We seek the biaxial strain in the (001) plane that brings the volume per atom of FeP (Pnma) to 11.316 Å³, within 0.020 Å³, using PBE calculations in VASP. Only the settings -1.5, -1, -0.5 and 0 % are available for calculation.

Starting at −1.5 %: 11.118 Å³.

The value so far is too low. Since stretching a crystal usually gives it more volume, the next setting is −1 %, on the side this indicates. It gives 11.194 Å³.

The linear estimate is about −0.20 %, and the nearest setting available is 0 %. It gives 11.347 Å³.

The target lies between the results at −1 % and 0 %, so −0.5 %, between them, is next. It gives 11.270 Å³.

Between −0.5 % and 0 % there is no further setting, and the target of 11.316 Å³ lies between their results. Neither result is within the tolerance. The best available is 0 %, which gives 11.347 Å³. Interpolating linearly gives an estimate of about −0.20 % for the target.